Identifying a crystal with a specified volume per atom among crystals of space group C2/c that contain oxygen

Among 12 crystals of space group C2/c that contain oxygen, a crystal is sought whose volume per atom lies within 0.20 Å³ of 13.65 Å³. The volume per atom is obtained candidate by candidate from MACE-MPA-0 calculations in MACE 0.3.16. For all candidates the mean atomic mass is available in advance. The values are as follows.

| candidate | mean atomic mass (u) |
|---|---|
| Zn3Sb2O8 | 44 |
| ScAlO3 | 24 |
| CaNiSi2O6 | 25 |
| Sr2ScTaO6 | 50 |
| ScTaO4 | 48 |
| LiBiO3 | 53 |
| TaNbAg2O6 | 59 |
| CoH2SeO5 | 24 |
| Nb2O5 | 38 |
| LaScO3 | 46 |
| YTaO4 | 56 |
| NaGaGe2O6 | 33 |

Among crystals of space group C2/c that contain oxygen, earlier results indicate that a higher mean atomic mass mostly goes with a larger volume per atom. The selection of candidates is guided accordingly. The first candidate is TaNbAg2O6, whose volume per atom comes out as 14.94 Å³. Because the result is too high, a candidate with a lower mean atomic mass followed, namely Sr2ScTaO6 with 50 u. The calculated value is 13.49 Å³. This crystal is therefore the one sought, and the search is concluded after two runs.